### Locating a crystal with a set Debye temperature among crystals that contain lithium

Calculations with MACE-MPA-0 in MACE are made for one candidate at a time to find which of 11 crystals that contain lithium has a Debye temperature of 356 K to within 10 K.

Candidates and their known mean atomic masses:

| candidate | mean atomic mass (u) |
|---|---|
| Li5TiAs2N (P4/mmm) | 27.4 |
| LiAgTe (half-Heusler) | 80.8 |
| Na2LiAgO2 (C2/c) | 32.1 |
| LiNi3Cu3Ge (Amm2) | 55.8 |
| LiZnGa2 (P2/m) | 52.9 |
| LiInS2 (R-3m) | 46.5 |
| LiInSe2 (I4_1/amd) | 69.9 |
| Li4MgPbO4 (C2/m) | 32.3 |
| LiRePb2O6 (Fm-3m) | 70.4 |
| Li4C2SO5 (C2) | 13.7 |
| LiMnS2 (R-3m) | 31.5 |

Earlier results for crystals that contain lithium show that those with a higher mean atomic mass mostly have a lower Debye temperature. This guides the choice of candidates.

1. The search begins with LiZnGa2, for which the result is 203 K.
2. The value falls short of the target. Next is Li5TiAs2N, which has a lower mean atomic mass (27.4 u). Result: 458 K.
3. Linear estimate from the last two points: mean atomic mass about 37.6 u. The closest remaining candidate is Li4MgPbO4, at 32.3 u, which yields 417 K.
4. The last two results, joined by a straight line, point to a mean atomic mass of roughly 39.6 u. Next: LiInS2 (46.5 u), result 356 K.

That matches the target of 356 K, so this crystal is the one sought. The search is complete after four runs.